Target: a formation energy of -0.237 eV/atom, with a tolerance of 0.020 eV/atom. Candidates: 8 crystals with the half-Heusler structure that contain gold. Each is calculated in turn with LDA in GPAW. The table below lists the volume per atom for each candidate, taken from earlier calculations.

```
candidate	volume per atom (Å³)
HfAlAu	19.6
InAuGe	21.1
ZnGaAu	17.7
LuAuSn	22.8
ZrAlAu	19.9
AlGaAu	17.8
TiAlAu	17.9
MgAuSn	21.4
```

Earlier results for crystals with the half-Heusler structure that contain gold point to a trend. A larger volume per atom mostly comes with a lower formation energy, so we pick candidates accordingly.

Candidate one: TiAlAu. Result: -0.511 eV/atom. Because the result is too low, ZnGaAu is calculated next. Its volume per atom of 17.7 Å³ is smaller, and it yields -0.226 eV/atom. That matches the target within the tolerance. This crystal is the one we were looking for.